Calculations with PBE (unnamed code) were run on one candidate after the other to find which of 12 crystals that contain lanthanum has a mean nearest-neighbour distance of 2.573 Å, with a tolerance of 0.040 Å.

For each candidate, the known mean atomic mass is given in the following table.

```
candidate,structure,mean atomic mass (u)
La2YAl3O9,P4/mmm,39.44
La2MgTlAg4,P4/mmm,117.25
La2BeSb2Se,P-6m2,101.55
LaPtBi,half-Heusler,180.99
La2Ga5In5Ni,I-4m2,96.86
NaSrLaTi4PbO12,P-42m,42.01
LaAl3Au,I4mm,83.37
KLaCr2O6,P4/mmm,37.80
LaI,NiAs type,132.91
La2AlGa3Ni2,Cmmm,78.92
La2TlCdAg4,P4/mmm,128.26
LaY3Al4O12,Im-3m,35.28
```

Since, for crystals that contain lanthanum, a higher mean atomic mass has mostly been found together with a larger mean nearest-neighbour distance, this trend served as a guide for the choice. For La2YAl3O9, the first candidate, the result is 2.037 Å. Since the value is below the target, the next choice is La2Ga5In5Ni, whose mean atomic mass is higher at 96.86 u. The result is 2.775 Å. A linear estimate from the last two results places the target near a mean atomic mass of 81.14 u, so La2AlGa3Ni2, at 78.92 u the closest among those left, is calculated next. It yields 2.646 Å. The value lies above the target. The search therefore moves to NaSrLaTi4PbO12, whose mean atomic mass of 42.01 u is lower, and obtains 2.095 Å. At the end of the search, no candidate matched. The results so far, combined with the rule that guided the selection, narrow the expected mean atomic mass to values between 42.01 u and 78.92 u. No candidate left untried falls within these bounds. The closest result, 2.646 Å, was obtained for La2AlGa3Ni2 over four runs in total.